Target: a maximum zone-centre phonon frequency without LO shift of 253.7 cm⁻¹, within 6.0 cm⁻¹, among 8 elemental crystals. Candidates are computed one by one using revPBE in SIESTA. From earlier calculations, the candidates have the following mean nearest-neighbour distances:

| candidate | structure | mean nearest-neighbour distance (Å) |
|---|---|---|
| Si | diamond | 2.385 |
| Ti | hcp | 2.896 |
| Al | P6_3/mmc | 2.842 |
| Cu | hcp | 2.587 |
| Li | hcp | 3.081 |
| Ir | hcp | 2.742 |
| Hf | hcp | 3.150 |
| Ag | hcp | 2.954 |

Earlier results for elemental crystals show that those with a larger mean nearest-neighbour distance mostly have a lower maximum zone-centre phonon frequency without LO shift, which guides the choice.

1. The first candidate is Hf, with a maximum zone-centre phonon frequency without LO shift of 101.6 cm⁻¹.
2. Since the value is too low, we pick Ti with its smaller mean nearest-neighbour distance (2.896 Å) and obtain 171.6 cm⁻¹.
3. A linear estimate from the last two results points to a mean nearest-neighbour distance near 2.598 Å, so we take Cu (2.587 Å), the nearest remaining, and get 251.1 cm⁻¹.

The result is within tolerance, so this is the crystal sought, and the search ends after three runs.